Target for Y2C (R-3m): a volume per atom of 22.2 Å³, within 0.1 Å³. I vary the biaxial strain in the (0001) plane and calculate each setting with PBE in SIESTA. Runs are possible at -3, -2, -1 and 0 % only, so I have to work with those points.

The first setting I try is 0 %. Result: 23.0 Å³.

The value so far is too high. Since stretching a crystal usually gives it more volume, I moved to -2 %, which gives 22.3 Å³. The result matches the target of 22.2 Å³ closely enough, so I end the search.